**The band gap as a search criterion across crystals that contain antimony**

The goal is a band gap of 1.459 eV, within 0.070 eV. We test 12 crystals that contain antimony one by one, using G0W0@PBE in VASP. All geometries had been optimized with rev-vdW-DF2 before this work. For each candidate, the known mean atomic mass is given below.

| candidate | structure | mean atomic mass (u) |
|---|---|---|
| SbTeCl | P6_3mc | 94.94 |
| ScGe2SbTe5 | P3m1 | 105.55 |
| B3SbN2 | P31m | 30.37 |
| B2SbN3 | P6_3/mcm | 30.90 |
| LiSbO2 | P4mm | 40.17 |
| Ge2BiSbTe5 | P3m1 | 123.78 |
| ScGe2SbS5 | P3m1 | 52.48 |
| GeBi3SbTe7 | P3m1 | 142.88 |
| Sn4SbAs3Te8S2 | Cm | 105.90 |
| Sn4Sb3AsTe8S2 | Cm | 111.11 |
| Ge2BiSbS5 | P3m1 | 70.70 |
| ScGe2SbSe5 | P3m1 | 78.54 |

The choice follows a trend from earlier results for crystals that contain antimony: where the mean atomic mass is higher, the band gap is mostly smaller.

A first calculation, for LiSbO2, gives 2.447 eV.

Since the value is too high, we try SbTeCl. Its mean atomic mass of 94.94 u is higher. The result is 1.460 eV.

The tolerance is met. The search is complete after two runs.